A target electron affinity among films that contain boron

Which of 10 films that contain boron has an electron affinity of 3.4 eV, within 0.1 eV? The electron affinity is calculated with PBE0@PBE in GPAW 26.7.0, one candidate at a time. Relaxation of the structures was done earlier, using PBEsol.

Known values of the band gap, from earlier calculations, are listed for each candidate below.

| candidate | crystal structure | film | band gap (eV) |
|---|---|---|---|
| CsBSe3(001) | P2_1/c | 11.8 Å | 3.3 |
| Al2B3SbN6(11-20) | – | 9 Å, Sb at the surface | 5.0 |
| Sr2MgB2O6(100) | C2/m | 3.9 Å | 4.9 |
| Al3In2B5N10(11-20) | – | 7 Å, In at the surface | 2.5 |
| AlBN2(100) | Pmn2_1 | 12.7 Å | 4.7 |
| InBSbP(11-20) | P3m1 | 7.8 Å | 2.0 |
| BAs(110) | zinc blende | 13.5 Å | 1.7 |
| AlBAs2(11-20) | R3m | 5.5 Å | 1.6 |
| AlGaB2N4(010) | Cm | 7.1 Å | 4.1 |
| Al2GaBSb2As2(010) | Cm | 10.0 Å | 1.9 |

The search relies on a trend seen in earlier results for films that contain boron. Those with a larger band gap mostly have a smaller electron affinity. The first calculation, for Sr2MgB2O6(100), gives 0.9 eV. Since the value is too low, BAs(110) is chosen next for its smaller band gap, 1.7 eV. It gives 4.1 eV. A straight line through the last two results puts the target at a band gap of about 2.4 eV. Of the remaining candidates, Al3In2B5N10(11-20) comes nearest, with 2.5 eV, and gives 2.8 eV. A linear estimate through the last two points gives a band gap of about 2.1 eV. The nearest candidate still untried is InBSbP(11-20), at 2.0 eV, and it gives 3.4 eV. The result meets the target value 3.4 eV. This crystal is the one sought, found after four runs.